Among 11 crystals that contain ruthenium, the one with a density of states near the Fermi level of 0.21 states/eV per atom is to be found, to within 0.03 states/eV per atom. The candidates are calculated one at a time in VASP 6.6.1 with r2SCAN. For the relaxation of the crystal structures, which was done before these calculations, PBE had been used.

Before the search is started, the mean atomic mass is known for every candidate, as shown below.

```
candidate	structure	mean atomic mass (u)
NbCoRuMo	Pmmm	87.2
BaSrRuPbO6	I-4	62.9
RuB4	Pnnm	28.9
NiRu	P4/nmm	79.9
Ru2N	R-3m	72.0
CuAgIrRu	P3m1	116.2
Ti3CoRuMo	P4mm	66.6
RbRu2BiO6	P4/mmm	59.3
TiRuSn	P6_3/mmc	89.2
ZnRu3N	Pm-3m	76.5
BaSrRu2O6	Fm-3m	52.3
```

From earlier results it is known that, for crystals that contain ruthenium, the density of states near the Fermi level is mostly higher when the mean atomic mass is higher. This rule, which is limited to crystals that contain ruthenium, is followed here.

The search is started with NbCoRuMo. Its density of states near the Fermi level comes out as 1.01 states/eV per atom.

A lower mean atomic mass should bring the value down, so RuB4 is chosen, with 28.9 u. Its result is 0.22 states/eV per atom.

With this crystal the target is reached, so no further candidates need to be calculated.